This record follows a search for the pressure that brings the lattice parameter c of Ba3Zr2Te3S4 (I4mm) to 27.85 Å, within 0.07 Å. All runs used PET-OMAD-S in UPET. Calculations are available only at the following settings: 0, 2, 4 and 6 GPa.

A first calculation at 0 GPa yields 29.51 Å. We know that pressure usually shortens the lattice parameters. With the value too high, the next run uses 2 GPa and gives 27.88 Å. With this result the target of 27.85 Å is met, and the search ends.